**Finding the strain along [010] under uniaxial stress that gives Ge3SnO8 (Immm) the wanted minimum direct gap**

At which strain along [010] under uniaxial stress does the minimum direct gap of Ge3SnO8 (Immm) come to 1.29 eV, within 0.01 eV? We answer this with PBEsol calculations in VASP 6.6.1. Calculations are only available at the following settings: -2.4, -1.2, 0, +1.2 and +2.4 %.

At 0 %, the first run gives 1.19 eV. Too low so far. Since one run gives no direction, we add a run at +2.4 % and get 1.06 eV. From a straight line through the two latest points, the target should lie near −1.8 %. At −2.4 %, the nearest available setting, we get 1.33 eV. The linear estimate from the last two runs is about −1.7 %. The nearest setting we can use is −1.2 %, and it gives 1.26 eV. Neither −2.4 % nor −1.2 % gets within the tolerance of the target, although 1.29 eV sits between their results and the two settings are neighbours. The closer result belongs to −1.2 %, at 1.26 eV. Drawing a straight line between the two results, the target would be reached at about −1.7 %.